**Finding the strain along [111] under uniaxial stress at which GaAs (zinc blende) has a desired minimum direct gap**

Calculations with N12-SX in VASP 6.6.1 were used to locate the strain along [111] under uniaxial stress at which the minimum direct gap of GaAs (zinc blende) came to 1.231 eV, within 0.010 eV. Only the settings 0, +1.2, +2.4 and +3.6 % were available for the calculations.

The starting point was +2.4 %, with a result of 1.202 eV. With the value below the target and only one run available, the direction was unknown. A second run at 0 % gave 1.385 eV.

The results at 0 % and +2.4 % bracketed the target. A run at +1.2 %, within this interval, gave 1.275 eV. The results for +1.2 % and +2.4 %, adjacent among the available settings, enclosed the target of 1.231 eV, but both missed the tolerance. With 1.202 eV, +2.4 % was the closer of the two. A linear estimate between them located the target near +1.9 %.